## The uniaxial stress of Li2Al2SiGe3O12 (P1) as a function of strain along [100] under uniaxial stress

The question is which strain along [100] under uniaxial stress gives Li2Al2SiGe3O12 (P1) a uniaxial stress of 2.530 GPa, within 0.300 GPa. Runs at several settings with PBE in CP2K answer it. For reference, the available settings are -1.6, -0.8, +0.8 and +1.6 %, and no others.

Starting at -0.8 %, the calculation gives -1.319 GPa. The current value is too low. From physics, more stretching needs more tensile stress, so the search steps to +1.6 %. This gives 2.634 GPa. This lies within the tolerance, so the search ends after two runs. Between the runs made, 2.530 GPa is reached at about +1.537 %, according to an interpolation.